This section looks for a crystal among 13 crystals of two elements whose volume per atom is 9.2 Å³, within 1.0 Å³. Candidates are calculated one after another with CHGNet 0.3.0 in the chgnet package.

Below, each candidate is shown with its mean atomic mass, which is available in advance.

```
candidate	structure	mean atomic mass (u)
SrTe	rock salt	108
SiGe2	Imm2	58
MoO3	P4/nmm	36
SiO2	I4_1/amd	20
Ca3In	Fm-3m	59
TlBr	zinc blende	142
Al3Cu2	P-3m1	42
Ni3Pt	Cu3Au type	93
TaGe	Cmmm	127
PbTe	NiAs type	167
CrN	I4/mmm	33
FeSi	NiAs type	42
GaSi	I-4m2	49
```

For crystals of two elements, earlier results suggest that the volume per atom is mostly larger where the mean atomic mass is higher. Candidates are chosen with this in mind.

The search begins with Al3Cu2, which gives 15.1 Å³.

Too high. The search turns to SiO2, whose mean atomic mass of 20 u is lower, and finds 8.7 Å³.

With this result, the search has found its crystal.